Mean nearest-neighbour distance of HfSiO4 (Fmmm) as a function of biaxial strain in the (100) plane

This search looks for the biaxial strain in the (100) plane that gives HfSiO4 (Fmmm) a mean nearest-neighbour distance of 1.738 Å, with a tolerance of 0.001 Å. All runs use MACE-MPA-0 in MACE. The available settings are limited to -1.2, 0, +1.2 and +2.4 %.

The first run, at 0 %, gives 1.734 Å. It is known that stretching a crystal usually moves its atoms apart. The value so far being too low, +1.2 % was chosen next and gave 1.740 Å. No available setting meets the target of 1.738 Å. The results for the neighbouring settings 0 % and +1.2 % bracket it, but both lie outside the tolerance. +1.2 % comes closest, at 1.740 Å. A straight line between the two results crosses the target near +0.8 %.